# A screen of crystals of space group P4/nmm by minimum direct gap

The question addressed here is which of 10 crystals of space group P4/nmm reaches a minimum direct gap of 3.3 eV, allowing a deviation of 0.2 eV. Candidates were calculated singly with vdW-DF-cx in SIESTA 5.4.2. For every candidate, the mean atomic mass is known beforehand and given below.

\begin{tabular}{lr}
\hline
candidate & mean atomic mass (u) \\
\hline
SrCaF4 & 34 \\
KLiTe & 58 \\
BaHfN2 & 86 \\
CaHfN2 & 62 \\
PbO & 112 \\
Bi2S2O & 100 \\
Bi2Se2O & 118 \\
YClO & 47 \\
BaZnAsF & 74 \\
LiBiSO & 66 \\
\hline
\end{tabular}

For crystals of space group P4/nmm, earlier results indicate that the minimum direct gap is mostly smaller where the mean atomic mass is higher. The choice of candidates follows this tendency.

The first candidate is SrCaF4, whose minimum direct gap comes out as 7.0 eV. To lower the result, a candidate with a higher mean atomic mass is needed. BaHfN2, at 86 u, gives 1.1 eV. Linear estimate from the last two results: a mean atomic mass of about 67 u. The closest remaining candidate is LiBiSO, at 66 u. It gives 1.5 eV. To raise the result, a candidate with a lower mean atomic mass is needed. YClO, at 47 u, gives 5.0 eV. The last two results define a straight line. It reaches the target at a mean atomic mass of about 56 u. Among those left, KLiTe is closest, at 58 u, and gives 2.6 eV. With five runs completed, the search is closed without a result. The wanted crystal is expected to have a mean atomic mass somewhere between 47 u and 58 u, according to the results and the rule followed throughout, and no untried candidate meets this condition. The closest value was 2.6 eV, found for KLiTe.